# Finding the biaxial strain in the (0001) plane at which SiC (P3m1) reaches a target density

The aim of this numerical experiment is to find the biaxial strain in the (0001) plane at which the density of SiC (P3m1) reaches 3.194 g/cm³, within 0.004 g/cm³, using r2SCAN calculations in the unnamed code. Only the settings -0.5, 0, +0.5 and +1 % are admissible in the runs, which means that the search proceeds over these values alone.

At 0 %, the starting point of the search, the result is 3.222 g/cm³. As the current result is too high and stretching a crystal usually lowers its density, the search continues on the side this indicates, with +1 %. That run gives 3.164 g/cm³.

The linear estimate from the last two runs places the target at roughly +0.48 %, so the next run is made at +0.5 %, the nearest setting available. It gives 3.193 g/cm³. This lies within the tolerance around the target of 3.194 g/cm³, so the search ends here after three runs.